Finding a crystal with a chosen density among crystals that contain aluminium

Calculations with PBEsol in the unnamed code are used to find which of 9 crystals that contain aluminium reaches a density of 4.929 g/cm³, within 0.090 g/cm³. We go through the candidates one by one. The mean atomic mass of every candidate is known beforehand and is shown below.

| candidate | structure | mean atomic mass (u) |
|---|---|---|
| Al5GaAs3P3 | P3m1 | 43.5 |
| Al6PN5 | P31m | 21.9 |
| AlIn2SbAs2 | P3m1 | 88.0 |
| Zr2TiAl | P4/mmm | 64.3 |
| LuAlO3 | R-3c | 50.0 |
| BaAlGeF | P4/nmm | 64.0 |
| NbAl2 | I4/mmm | 49.0 |
| LaScAl2O6 | P-3m1 | 33.4 |
| Al3CoAg | P3m1 | 49.5 |

We can make use of earlier results for crystals that contain aluminium. In those, the mean atomic mass and the density mostly rise together, so a higher mean atomic mass points to a higher density. The first candidate is Al6PN5, which gives 3.103 g/cm³. The value is below the target. We therefore choose Al5GaAs3P3, which has a higher mean atomic mass of 43.5 u, and obtain 3.350 g/cm³. We are below the target, so the next crystal should have a higher mean atomic mass. BaAlGeF fits, with 64.0 u, and gives 4.953 g/cm³. The result lies within the tolerance, so we have found the crystal we wanted after three runs.